Search among 11 films with (100) faces for an ionisation energy of 5.023 eV, tolerance 0.100 eV. Method: r2SCAN in VASP 6.6.1, one candidate per run. The table lists the band gap for each candidate, from earlier calculations.

```
candidate        crystal structure             film  band gap (eV)
TiGeO4(100)                  I-4m2            3.7 Å            4.0
Al2GaSbAs2(100)              I-4m2            8.4 Å            1.1
ZnSiN2(100)                 Pna2_1           13.1 Å            2.5
In5As4P(100)                 I-4m2            6.4 Å            0.7
BiPO4(100)                    Cmcm           10.5 Å            3.7
GaTlTe2(100)                I4/mcm            8.4 Å            1.1
SiGe2(100)                    C2/m  5.9 Å, H-capped            1.7
Sc3Al2N5(100)                 C2/m           13.2 Å            1.2
Ga2InSb3(100)                I-4m2            8.9 Å            0.7
Ga3In2Sb5(100)                Imm2            8.9 Å            0.9
AlIn2Sb3(100)                I-4m2            4.6 Å            1.3
```

Earlier results for films with (100) faces show that a larger band gap mostly goes with a higher ionisation energy. This guides the choice.

The first run is on BiPO4(100). It gives 7.635 eV.

Above target. Next candidate: AlIn2Sb3(100), whose band gap is smaller at 1.3 eV. Result: 5.075 eV.

This crystal fits the target 5.023 eV. The search ends here, after two runs.